**Finding the biaxial strain in the (100) plane that gives Li4Co3OF8 (Cm) the wanted density**

Using PBEsol in the unnamed plane-wave code, we looked for the biaxial strain in the (100) plane at which the density of Li4Co3OF8 (Cm) comes to 4.056 g/cm³, allowing a deviation of 0.010 g/cm³. The available runs are restricted to -2, -1, 0, +1 and +2 %, and intermediate settings were not computed.

We started at 0 %, which gives 4.155 g/cm³.

So far the result is too high. Because stretching a crystal usually lowers its density, the search continued with +2 % and obtained 4.057 g/cm³. This lies within the tolerance around the target of 4.056 g/cm³, so the search ends after two runs.